Finding a crystal with a given density among crystals of the CdI2 type

Which of 9 crystals of the CdI2 type has a density of 4.48 g/cm³, to within 0.20 g/cm³? Calculations with PBE+D4 in GPAW 26.7.0, one candidate at a time, answer this.

We already have the mean atomic mass for all the candidates. It is given in the table below.

| candidate | mean atomic mass (u) |
|---|---|
| TaSe2 | 112.96 |
| SnSe2 | 92.22 |
| SnS2 | 60.94 |
| TiSe2 | 68.60 |
| PtSe2 | 117.67 |
| ZrSe2 | 83.06 |
| HfTe2 | 144.56 |
| HfS2 | 80.87 |
| ZrS2 | 51.78 |

For crystals of the CdI2 type, previous results suggest that the density is usually higher when the mean atomic mass is higher. This steers the search.

The first candidate is PtSe2, and its density comes out as 9.85 g/cm³. Too high, then, so we look for a lower mean atomic mass and pick ZrS2 (51.78 u). The result is 3.86 g/cm³. The last two results, taken on a straight line, reach the target at a mean atomic mass of approximately 58.60 u. The candidate closest to this value is SnS2 (60.94 u), for which the result is 4.48 g/cm³. This crystal is the one sought, which ends the search after three runs.